Using PET-OMat-S in UPET, we look for the share of Mo replaced by Ta at which the lattice parameter c of WMo4 (C2/m) equals 2.7461 Å to within 0.0006 Å. Keep in mind that calculations are available only at 0, 3.57, 6.25 and 12.5 %, so the answer has to be one of these settings.

At 6.25 %, the first calculation yields 2.7483 Å. The value is above the target. With only one point we cannot yet tell the direction, so we try 3.57 %, which gives 2.7462 Å. This is within the tolerance, so the search stops here.